The minimum direct gap of crystals of two elements: looking for a match

The task is to find, among 13 crystals of two elements, one whose minimum direct gap equals 3.52 eV to within 0.20 eV. Candidates are calculated one after another with PBE, using Elk. The crystal structures used here had previously been relaxed with r2SCAN. The candidates are listed below together with their mean atomic mass, which is known beforehand.

```
candidate           mean atomic mass (u)
SrS (rock salt)                    59.84
AlN (zinc blende)                  20.49
BP (zinc blende)                   20.89
RuSi (P2_13)                       64.58
AlP (zinc blende)                  28.98
HfC (zinc blende)                  95.25
CsI (CsCl type)                   129.91
LiBr (rock salt)                   43.42
ZnTe (zinc blende)                 96.49
ZnS (zinc blende)                  48.72
LiF (rock salt)                    12.97
ZnSe (zinc blende)                 72.18
ZnO (rock salt)                    40.69
```

Previous results for crystals of two elements reveal that the mean atomic mass and the minimum direct gap tend to move in opposite directions, those with a higher mean atomic mass mostly having a smaller minimum direct gap. This helps to narrow the search. The first calculation, for SrS, yields 2.97 eV. The result falls short of the target, and the search turns to a lower mean atomic mass. The choice is ZnS, at 48.72 u, which yields 2.15 eV. Despite its mean atomic mass, ZnS leaves the value further from the target than before. The guide is imperfect, and the search goes on from here. Since the value is too low, the next candidate should have a lower mean atomic mass. AlP, with 28.98 u, gives 3.24 eV. Linear estimation gives a mean atomic mass of about 23.91 u for the target. Among the candidates left, BP lies nearest at 20.89 u, and its result is 3.41 eV. This crystal fulfils the requirement, and no further candidates need to be examined.